Finding the pressure at which InPd (CsCl type) reaches a target volume per atom

The task is to tune the pressure for InPd (CsCl type) until its volume per atom is 17.13 Å³, give or take 0.05 Å³. Each run is an r2SCAN calculation in GPAW. Only 0, 3, 6 and 9 GPa can be used as settings.

At 0 GPa, the first run gives 17.49 Å³. The current result is too high. We know that pressure lowers the volume per atom. So we move to 6 GPa. The result there is 16.80 Å³. The last two runs define a straight line. It meets the target at roughly 3.1 GPa. At 3 GPa, the nearest setting, we get 17.12 Å³. The tolerance is met, and no further run is needed.